**Thickness of a hydrogen-capped film with (110) faces as a means of setting the electron affinity of C (diamond)**

The following runs, performed with PBEsol in GPAW 26.7.0, seek the thickness of a hydrogen-capped film with (110) faces that brings the electron affinity of C (diamond) to 0.965 eV, with a tolerance of 0.002 eV. Calculations are available only at the following settings: 3.8, 8.8, 13.8 and 18.9 Å.

The search begins at 3.8 Å, where the result is 1.080 eV. At the extreme setting used first, the value was too high. This leaves only the settings on one side to be tried. The run at 8.8 Å gives 0.986 eV. The direction of the last step was correct, but its size was too small. Continuing in the same direction, the run at 18.9 Å gives 0.958 eV. With the target enclosed by the runs at 8.8 Å and 18.9 Å, the following calculation is made at the intermediate setting 13.8 Å, giving 0.964 eV. This is close enough to the target of 0.965 eV to satisfy the tolerance. The search therefore ends, having required four runs.